# Which pressure yields the wanted change in volume per atom in Ta2O5 (I4/mmm)

At what pressure does the change in volume per atom of Ta2O5 (I4/mmm) reach -2.67 %, within 0.20 %? Calculations with PBE in VASP 6.6.1 answer this. Runs are possible only at 1.5, 3, 4.5 and 6 GPa.

At 3 GPa, the result is -2.05 %.

That is too high. One run does not show which way to go, so we try 4.5 GPa. This gives -3.02 %.

Between 3 GPa and 4.5 GPa there is no further setting to try. Their results enclose -2.67 % but lie outside the tolerance. 4.5 GPa comes closest, with -3.02 %. Interpolating gives roughly 4.0 GPa.